The band gap of 14 crystals of space group R3m that contain selenium is calculated one candidate at a time, with AM05 in SIESTA, until one reaches 0.54 eV within 0.07 eV. The formation energy of each candidate, known from earlier calculations, is listed below.

| candidate | formation energy (eV/atom) |
|---|---|
| MgPbTeSe | -0.745 |
| CdHgSeS | -0.424 |
| ZnCdSe2 | -0.557 |
| Mg2SeSO2 | -1.147 |
| NaBiSeS | -0.777 |
| CdHgTeSe | -0.328 |
| MgPbSeS | -0.926 |
| Mg3Cd4Se5S2 | -0.861 |
| Cd2SeS | -0.585 |
| MnCdSeS | -0.389 |
| Mg3Zn4Se5S2 | -0.874 |
| Mg2Zn3Se5 | -0.815 |
| Mg3Hg4Se5S2 | -0.695 |
| Zn3Hg2Se3S2 | -0.430 |

Among crystals of space group R3m that contain selenium, those with a higher formation energy have mostly had a smaller band gap in earlier results, and the search uses this.

The search starts with Mg3Hg4Se5S2, which gives 0.00 eV.

The result lies below the target, so Mg3Zn4Se5S2 is tried next, as its formation energy is lower (-0.874 eV/atom). It gives 1.68 eV.

Drawing a straight line through the two most recent results points to a formation energy of roughly -0.753 eV/atom. Among the candidates left, MgPbTeSe lies closest, at -0.745 eV/atom, and its calculation returned 0.58 eV.

This is within the tolerance, and the search stops at this crystal after three runs.